For Ge3Sn (R3m), the mean nearest-neighbour distance depends on the strain along [0001] under uniaxial stress. Runs with PBEsol in GPAW are used to find where it equals 2.5176 Å, within 0.0010 Å. The settings open to calculation are -2, -1, 0, +1 and +2 %.

The first run, at 0 %, gives 2.5106 Å.

The current value is too low. Since stretching a crystal usually moves its atoms apart, the setting should move accordingly. The next run uses +1 %. Its value is 2.5181 Å. This value is close enough to the target of 2.5176 Å. No further run is needed.